**Determination of the strain along [010] under uniaxial stress that sets the volume per atom of Pd2Pt4Si2Ge (Immm)**

Question: at which strain along [010] under uniaxial stress does the volume per atom of Pd2Pt4Si2Ge (Immm) reach 16.16 Å³, within 0.01 Å³? Calculations with PET-OMat-S in UPET 0.3.1 are used to answer it. Runs are possible only at the following settings: -1.5, 0, +1.5 and +3 %.

At -1.5 %, the first calculation yields 16.13 Å³. 0 % is chosen next because the value so far is too low and stretching a crystal usually gives it more volume. It gives 16.16 Å³. That lies within the tolerance, so no further run is needed. Total: two runs.